**Finding the thickness of a film with (111) faces at which Cs2GeCl6 (Fm-3m) reaches a target electron affinity**

The aim of this search is to find the thickness of a film with (111) faces at which the electron affinity of Cs2GeCl6 (Fm-3m) reaches 4.63 eV, within 0.02 eV. Each setting is checked by a calculation with LDA in GPAW 26.7.0. Runs are possible only at the following settings: 5.7, 11.4, 17.1 and 22.8 Å.

At 17.1 Å, the starting point, the result is 4.69 eV. This is too high, and a single run does not show which way the setting should move, so a second run follows at 11.4 Å. It gives 4.62 eV. With this, the target of 4.63 eV is met within the tolerance, and no further runs are needed.